### The density of Ga3AlAs4 (Pm) as the biaxial strain in the (001) plane is varied

The task is to find the biaxial strain in the (001) plane at which Ga3AlAs4 (Pm) has a density of 4.91 g/cm³, to within 0.01 g/cm³, using calculations with PBEsol in GPAW. For this task, the runs have been set up at -1, 0, +1 and +2 % and at no other settings.

The first calculation, at 0 %, yields 4.84 g/cm³. Our current result is too low, and we know that stretching a crystal usually lowers its density. This tells us which side of the range to search, and the next run, with -1 %, gives 4.91 g/cm³. This result is within the tolerance, which completes the search.